My aim was to find the pressure for which the volume per atom of Al5NiCuPt2 (P3m1) comes to 16.091 Å³ with an accuracy of 0.030 Å³. I did this with PBEsol in Quantum ESPRESSO 7.5. Only 0, 1.5, 3 and 4.5 GPa could be used as settings in my runs.

I began with a run at 4.5 GPa, which gave 15.600 Å³.
The value so far was too low. Since pressure lowers the volume per atom, I moved to 1.5 GPa, which gave 15.932 Å³.
I drew a straight line through my last two results, which crosses the target near 0.1 GPa. The nearest setting available was 0 GPa, giving 16.111 Å³.
Because this result is within the tolerance of the target, I did not need any further runs.